Crystals of space group Imm2: screening by volume per atom

This entry looks for a volume per atom of 19.32 Å³, to within 1.00 Å³, among 14 crystals of space group Imm2, calculating one candidate at a time with PBE in the unnamed plane-wave code.

Already available for every candidate is the mean atomic mass, listed here.

\begin{tabular}{lr}
\hline
candidate & mean atomic mass (u) \\
\hline
Zn5Ag2SiTe8 & 99 \\
AlGa2N3 & 35 \\
Cd2S5 & 55 \\
Be3TeSe2 & 52 \\
PN & 22 \\
TaBi & 195 \\
BaTe & 132 \\
Be3Se2S & 36 \\
Mg2GeN3 & 27 \\
GaF & 44 \\
PbS & 120 \\
Zn2BeSe3 & 63 \\
NaI & 75 \\
BP & 21 \\
\hline
\end{tabular}

Among crystals of space group Imm2, a higher mean atomic mass has mostly gone with a larger volume per atom in earlier results, so the choice is made with that in mind.

A first calculation on TaBi returns 33.71 Å³.

The result lies above the target, so the search moves to a lower mean atomic mass. BaTe, at 132 u, gives 59.98 Å³.

BaTe moves the value away from the target, contrary to the rule of thumb. The mean atomic mass alone does not decide the outcome, so the search continues. With the value too high, PN comes next for its lower mean atomic mass of 22 u, and it gives 17.49 Å³.

The two most recent results, joined by a straight line, point to a mean atomic mass of roughly 27 u. Mg2GeN3, with 27 u, is the nearest remaining candidate, and its calculation gave 12.54 Å³.

Against expectation, Mg2GeN3 lands further from the target. Clearly mean atomic mass is not the only factor, and the search continues. With the value too low, Be3TeSe2 comes next for its higher mean atomic mass of 52 u, and it gives 19.06 Å³.

That matches the target within tolerance, and the search ends with this crystal.